The question for B4PN3 (Cm) is which biaxial strain in the (001) plane puts its density at 3.19 g/cm³, allowing 0.01 g/cm³ either way. We find out with PBE calculations in CP2K 2026.2. Calculations were possible only at -1.5, -0.75, 0, +0.75 and +1.5 %.

Starting with 0 %, we get 3.26 g/cm³. The value so far is too high. Since stretching a crystal usually lowers its density, the next setting should lie on the side that corrects this, so we try +1.5 %, which gives 3.19 g/cm³. Since the result now agrees with the target within the tolerance, no further runs are needed.